Let us find the pressure at which SrTiNbSnO6 (F-43m) reaches a volume per atom of 12.654 Å³, to within 0.030 Å³. We try settings one at a time, calculating each with the chgnet package at the CHGNet 0.3.0 level. Keep in mind that results can be obtained for 0, 2.5, 5 and 7.5 GPa only, so those are the settings we can check.

The first run, at 0 GPa, gives 13.012 Å³.

The current value is too high, and pressure lowers the volume per atom. Both together point to 2.5 GPa as the next setting. Running it gives 12.832 Å³.

The last two runs define a straight line that meets the target at around 5.0 GPa. At 5 GPa, the closest setting, we get 12.674 Å³.

The result falls within the tolerance, so the search is finished after three runs.